To find a crystal among 12 crystals that contain copper with a density of 3.8 g/cm³ to within 0.3 g/cm³, sequential PBEsol calculations were carried out in GPAW 26.7.0.

The following table contains the mean atomic mass of all candidates, which was known in advance.

```
candidate,mean atomic mass (u)
Zn4In2CuAgSe8 (Amm2),80.90
Fe2Ni2CuPt3 (Pmmm),109.73
Cu2ZnSnS4 (I-4),54.93
Cu2GeS3 (Cc),49.32
Cu6Te2Se3S (P3m1),75.45
CuPb2H4Cl2O4 (P4mm),47.45
VCuCl2F (P2/m),40.88
AlCoCu (I4mm),49.82
BaCuP (P6_3/mmc),77.28
Cu3AgRu4 (R-3m),87.85
TiAl3Cu (P3m1),38.47
Mg3Cu3Bi4 (P-43m),109.95
```

Earlier results for crystals that contain copper showed that those with a higher mean atomic mass mostly had a higher density. This trend guided the choice of candidates. We began with Zn4In2CuAgSe8, which gave 5.6 g/cm³. As the result was too high, Cu6Te2Se3S followed, with a lower mean atomic mass of 75.45 u. It gave 6.2 g/cm³. Against the expected tendency, Cu6Te2Se3S gave a value further from the target. The mean atomic mass was therefore not the only factor, and the search went on. To lower the result, we selected Cu2ZnSnS4, whose mean atomic mass of 54.93 u was lower, and obtained 4.7 g/cm³. The last two results, joined by a straight line, pointed to a mean atomic mass of about 42.62 u. Among those left, VCuCl2F was closest at 40.88 u, and it gave 3.9 g/cm³. This crystal was therefore identified as the one sought, and the search ended after four runs.